We searched among 12 crystals of space group P-3m1 for one with an effective hole mass of 0.685 mₑ, within 0.050 mₑ, calculating the effective hole mass with PBE in CP2K for one candidate at a time. The table below lists the minimum direct gap of each candidate, as known from earlier calculations.

| candidate | minimum direct gap (eV) |
|---|---|
| Lu2SO2 | 3.250 |
| BaSr2Hf3O9 | 3.915 |
| BaSrMg4Bi4 | 0.409 |
| Y3C2I | 0.325 |
| KTlBr2 | 3.195 |
| LiSbS2 | 1.157 |
| HfSnO4 | 2.069 |
| BaSrMg4P4 | 1.817 |
| Lu2O3 | 3.743 |
| AlGaCu2Se4 | 0.664 |
| BaSrMg4Sb4 | 1.230 |
| La2SO2 | 3.467 |

Since earlier results for crystals of space group P-3m1 show that a larger effective hole mass is mostly found where the minimum direct gap is larger, the search was directed accordingly.

For the first candidate, Y3C2I, we obtain an effective hole mass of 0.332 mₑ. The value falls short of the target, and we therefore selected LiSbS2, whose minimum direct gap of 1.157 eV is larger. Its calculation gives 0.688 mₑ. LiSbS2 meets the target with 0.688 mₑ, after two runs in total.